Question: for which thickness of a film with (11-20) faces is the band gap of HgTe (wurtzite) equal to 1.658 eV, within 0.050 eV? I settle it with calculations at the PBEsol level in Quantum ESPRESSO. The settings available to me are 4.6, 6.9, 9.2 and 11.5 Å, and nothing in between.

Starting at 6.9 Å, I get 1.123 eV.

Since the result is too low and a single run shows no direction, I add a run at 9.2 Å. It yields 0.829 eV.

That moved away from the target. I turn back and run at 4.6 Å, which gives 1.633 eV.

I am now within the tolerance of the target and stop after three runs.

The table below lists every run I made, in the order I made them.

```
thickness (Å)  band gap (eV)
6.9                    1.123
9.2                    0.829
4.6                    1.633
```